Goal: find, among 14 crystals that contain nickel, a crystal whose density is 6.69 g/cm³ within 0.30 g/cm³. Calculations use PBE in VASP 6.6.1, one candidate at a time.

Already available for every candidate is the mean atomic mass, listed here.

\begin{tabular}{lrr}
\hline
candidate & structure & mean atomic mass (u) \\
\hline
CoNiPtRu & Pmmm & 103 \\
Co2NiMo & Pmm2 & 68 \\
TiNiSi & P4/nmm & 45 \\
MnAlInNi & P4mm & 64 \\
Fe2Co2Ni7Pt & Pmm2 & 70 \\
Al8NiRhIr2 & C222 & 63 \\
AlNi3Bi & P-6m2 & 82 \\
Ti4NiIr5 & P4/mmm & 121 \\
Ti4NiCu5 & P4/mmm & 57 \\
Ni2PI & Pmn2\_1 & 69 \\
HfCoNiSi2 & F222 & 70 \\
MnCoNi3Pt3 & Pmm2 & 109 \\
Ni2PdPt & Pmmm & 105 \\
ZrHfNbNiSi4 & P1 & 67 \\
\hline
\end{tabular}

For crystals that contain nickel, past results show a higher mean atomic mass usually together with a higher density. Candidates are picked accordingly.

The search starts with TiNiSi, whose density comes out at 5.53 g/cm³. With the value too low, Ti4NiCu5 comes next for its higher mean atomic mass of 57 u, and it gives 6.74 g/cm³. Close enough to 6.69 g/cm³. This crystal is the one, found after two runs.